This search uses PBE+D3(BJ) in Quantum ESPRESSO 7.5 to calculate the minimum direct gap of 15 single layers, one at a time, until one comes to 2.907 eV within 0.200 eV. Here is the mean nearest-neighbour distance for each candidate, taken from earlier calculations.

```
candidate    mean nearest-neighbour distance (Å)
AgI                                         2.90
Be2PI                                       2.17
BiClO                                       2.57
SnBiSbS4                                    2.77
Bi2Se2S                                     2.87
LiIO4                                       1.84
Mg2BrCl3                                    2.54
Bi2Se3                                      2.90
BiSbS2I2                                    2.75
InSb3Te3Se3                                 2.85
BiSbI6                                      3.05
InClO                                       2.28
SnBiSbTe4                                   3.07
LiClO4                                      1.56
CdF2                                        2.28
```

The choice is guided by a trend seen earlier for single layers: those with a larger mean nearest-neighbour distance tend to have a smaller minimum direct gap.

For the first candidate, Be2PI, the calculated minimum direct gap is 2.515 eV.

Since the value falls short, we turn to LiIO4, with a smaller mean nearest-neighbour distance of 1.84 Å. The result is 2.889 eV.

This crystal fits the target, and the search ends here.